# Finding the strain along [110] under uniaxial stress that gives AlP (zinc blende) its desired band gap

Calculations with G0W0@PBE, performed in ABINIT, are used to locate the strain along [110] under uniaxial stress at which AlP (zinc blende) has a band gap of 1.88 eV, within 0.02 eV. All structures entered the calculations already relaxed, the relaxation having been done with PBEsol. Calculations are available only at the following settings: -4.5, -3, -1.5 and 0 %.

The first run, at -3 %, gives 2.06 eV. Too high, then, though one run cannot tell which way to adjust. A second run at -4.5 % produces 1.89 eV. The value is acceptably close to 1.88 eV, and no further runs are required.